Among 12 crystals of space group P3m1, the search is for a crystal with a band gap of 2.002 eV, within 0.100 eV, and the candidates are taken one by one and calculated with PBE0@PBE using GPAW 26.7.0. Structural relaxation had been performed earlier with PBE, and the resulting crystal structures were used as they were. Already known for each candidate is the mean atomic mass, which the following table lists.

\begin{tabular}{lr}
\hline
candidate & mean atomic mass (u) \\
\hline
K2NaNb3O9 & 34.93 \\
MgZn2CdO4 & 41.43 \\
KNa2Nb3S9 & 43.49 \\
LaAlO3 & 42.78 \\
InAlSb2 & 96.33 \\
La5LuO9 & 67.57 \\
MgZnSeS & 50.18 \\
Ga2InN3 & 49.38 \\
YAlGa4N6 & 39.90 \\
Al2InSb3 & 89.01 \\
Zn3CdO4 & 46.57 \\
ZnCd2Se3 & 87.85 \\
\hline
\end{tabular}

Earlier results for crystals of space group P3m1 show that those with a higher mean atomic mass mostly have a smaller band gap, and this trend guides the choice of candidates.

The first candidate is Al2InSb3, and its band gap is calculated to be 1.733 eV.

This falls short of the target, and the search therefore turns to a crystal with a lower mean atomic mass, namely ZnCd2Se3 (87.85 u). Its result is 2.087 eV.

The search therefore ends with this crystal, which matches the target of 2.002 eV after two runs.